Finding a target maximum zone-centre phonon frequency without LO shift among crystals that contain nitrogen

The question was which of 12 crystals that contain nitrogen had a maximum zone-centre phonon frequency without LO shift of 754.8 cm⁻¹, within 20.0 cm⁻¹. It was answered by PBE calculations in VASP, one candidate after another. The mean nearest-neighbour distance of each candidate was known from earlier calculations and is listed below.

\begin{tabular}{lrr}
\hline
candidate & structure & mean nearest-neighbour distance (Å) \\
\hline
TaVN2 & P-3m1 & 2.13 \\
In3As2N & I-4m2 & 2.47 \\
Sc4InN5 & I4/m & 2.21 \\
Sc3GaN4 & P-43m & 2.06 \\
BaLi4N2 & I4\_1/amd & 2.11 \\
LuN & rock salt & 2.38 \\
Zr2HfCN2 & I4mm & 2.29 \\
Sc3InN4 & Pmmm & 2.26 \\
MgGeN2 & Pna2\_1 & 1.93 \\
Sc3Al2N5 & I4/mmm & 2.12 \\
AlGaSbN & Pmm2 & 2.16 \\
NbCrN & P4/nmm & 2.07 \\
\hline
\end{tabular}

Among crystals that contain nitrogen, a larger mean nearest-neighbour distance mostly went with a lower maximum zone-centre phonon frequency without LO shift in earlier results, and the search made use of this.

1. First, TaVN2 was calculated, giving 555.3 cm⁻¹.
2. This was too low, so a crystal with a smaller mean nearest-neighbour distance came next: MgGeN2, with a mean nearest-neighbour distance of 1.93 Å. It gave 745.8 cm⁻¹.

The value was within the tolerance, so this crystal was taken as the result of the search.